Among 8 sheets that contain oxygen, one with an electron affinity of 3.680 eV (tolerance 0.100 eV) is sought. Each candidate is calculated in turn at the PBE+D3 level in GPAW. The input structures were relaxed with PBE+D3(BJ) prior to this work. Values of band gap for each candidate, from earlier calculations, are listed below.

```
candidate          form  band gap (eV)
Li2TeO3    single layer          3.935
AlHO2          3 layers          4.492
SnO            3 layers          0.443
SnPbO2         4 layers          0.772
Hg2SiO4    single layer          2.795
As2O3          2 layers          3.946
MgZnH4O4       3 layers          2.910
CuAuO4F2       2 layers          1.020
```

For sheets that contain oxygen, earlier results indicate that a larger band gap mostly goes with a smaller electron affinity. The next candidate is chosen on this basis.

Starting with SnPbO2, the result is 2.657 eV. Below target. Next is SnO, with a smaller band gap (0.443 eV). Result: 3.668 eV. This is the required crystal. The search is complete after two runs.